## Finding the share of S replaced by P that gives ZrHfSeS3 (sheet) the wanted maximum gap near the Fermi level

Goal: find the share of S replaced by P at which ZrHfSeS3 (sheet) has a maximum gap near the Fermi level of 0.615 eV, give or take 0.020 eV. Method: PBE in GPAW. All structures come from an earlier relaxation with LDA. Calculations were possible at 0, 5.56, 8.33 and 16.67 %, and at no other settings.

Starting at 0 % gives 0.780 eV. The value from the first run is too high, and that run used the end setting of the range. So the only settings worth trying are on the opposite side. With 5.56 % the result is 0.667 eV. A linear estimate gives about 8.1 %. The closest available setting is 8.33 %, with 0.616 eV. That meets the target of 0.615 eV within the tolerance. The search is finished.